# Which of the crystals of space group P3m1 has the wanted density?

Consider 15 crystals of space group P3m1. Using PBEsol+D3(BJ) in VASP 6.6.1, we calculate the density candidate by candidate until one reaches 4.148 g/cm³ within 0.100 g/cm³. Each candidate is listed below together with its mean atomic mass, which is known beforehand.

```
candidate   mean atomic mass (u)
MgCdHgTe3                 120.02
Al2In4As5P                 76.57
SiGe2Pb3                  132.49
Ga3BiP2                    80.02
SiGe2Sn3                   88.25
Ga3P2N                     47.52
AlGa2As3                   65.20
Al2BAs3                    48.26
In2AsP                     83.88
Ga3SbP2                    65.48
MgCdHgSe3                  95.70
GeC                        42.32
SrAlSiH                    35.92
SiGe2C3                    34.90
GePb3C2                   119.71
```

Earlier results give a useful hint here. For crystals of space group P3m1, a higher mean atomic mass mostly goes together with a higher density, so we can use the mean atomic mass of each candidate to guide the choice.

The search opens with Ga3SbP2, whose density is 4.920 g/cm³.

Since the result is too high, we choose Al2BAs3, whose mean atomic mass of 48.26 u is lower. The calculation gives 4.146 g/cm³.

This is the crystal we were looking for, and it took two runs to find it.